Calculations with WC (GPAW 26.7.0) were used to establish which biaxial strain in the (010) plane brings the band gap of Al4SbAs2P (Pm) to 0.860 eV, with a tolerance of 0.007 eV. The geometries used here come from an earlier relaxation with PBEsol. Only the settings -2.25, -1.5, -0.75 and 0 % were accessible in the calculations.

The search begins at 0 %, where the result is 0.895 eV. The first run was made at one end of the available range, and its result was too high. Only settings on one side of it therefore remain, and the next run uses -1.5 %, which gives 0.809 eV. A linear estimate from the last two points puts the target near -0.61 %, so the next run is at -0.75 %, the closest available setting. It yields 0.857 eV. This meets the target: at -0.75 % the value is 0.857 eV, after three runs in total.